### Choosing a crystal with a set mean nearest-neighbour distance from a group of crystals of four elements

I wanted to find out which of 13 crystals of four elements had a mean nearest-neighbour distance of 2.190 Å, within 0.040 Å. The candidates were calculated one at a time with PET-OMat-S in UPET 0.3.1. The known mean atomic mass of the candidates is listed in the next table.

| candidate | structure | mean atomic mass (u) |
|---|---|---|
| GdYPt2Pb2 | R3m | 175.1 |
| LuMnIn2Ni4 | R-3m | 86.8 |
| Ga2Cu2Se3S | C2 | 66.9 |
| YNbSi2O8 | I-4m2 | 30.5 |
| In4GeSb2Se | I-42m | 106.8 |
| ScGaIn2N4 | R-3m | 50.0 |
| MgZnPb6Te8 | P2/m | 147.1 |
| Zr2Co2SbP | R3m | 75.5 |
| ZrHf2VO8 | Cmmm | 52.3 |
| Cr2W2PN3 | P3m1 | 68.1 |
| ScAl3Ga2N6 | C2/m | 29.1 |
| MnFe3Ni7Pt5 | P2 | 100.5 |
| MgSnTeSe | R3m | 87.4 |

Earlier results showed a trend for crystals of four elements: those with a higher mean atomic mass mostly had a larger mean nearest-neighbour distance. This guided which candidate was tried. The search began with Ga2Cu2Se3S. Its mean nearest-neighbour distance came out as 2.358 Å. The value was too high. The next candidate therefore had a lower mean atomic mass: ScGaIn2N4, with 50.0 u, which gave 2.254 Å. A straight line through the last two results put the target at a mean atomic mass of about 39.6 u. Of the remaining candidates, YNbSi2O8 came closest, with 30.5 u, and it gave 1.734 Å. The search was stopped because no untried candidate had a mean atomic mass between 30.5 u and 50.0 u, which was the range where the results and the search rule placed the wanted crystal. The nearest value found was 2.254 Å, for ScGaIn2N4.